# Exercise: a search through crystals of space group I-4m2 that contain selenium for a chosen band gap

We have 12 crystals of space group I-4m2 that contain selenium and want the one with a band gap of 0.4 eV, allowing 0.1 eV. The band gap is calculated with HSE06 in VASP for one candidate at a time. The atomic positions and cell shapes were relaxed with r2SCAN first. The following table gives the known mean atomic mass for each candidate.

```
candidate	mean atomic mass (u)
Hg5TeSe4	145
MgHg4Se5	122
Cd4HgSe5	105
In2AgAsSe2	95
SnBi2Se4	122
In2CuAsSe2	88
Cd5TeSe4	101
Ga2AgAsSe2	80
Sc2GeTe2Se2	82
Zn5Te4Se	92
MgCd4Se5	87
Zn5TeSe4	77
```

To choose the next candidate, we use a trend seen in earlier results for crystals of space group I-4m2 that contain selenium: those with a higher mean atomic mass mostly have a smaller band gap.

First we calculate In2AgAsSe2 and obtain 0.6 eV.

We need a lower result, which points to a higher mean atomic mass. Cd5TeSe4, with 101 u, gives 1.3 eV.

The result for Cd5TeSe4 is further off, although the rule of thumb said otherwise. This shows that the mean atomic mass does not tell the whole story. We go on. We need a lower result, which points to a higher mean atomic mass. MgHg4Se5, with 122 u, gives 0.4 eV.

That meets the target of 0.4 eV within the tolerance, so this is the crystal we wanted.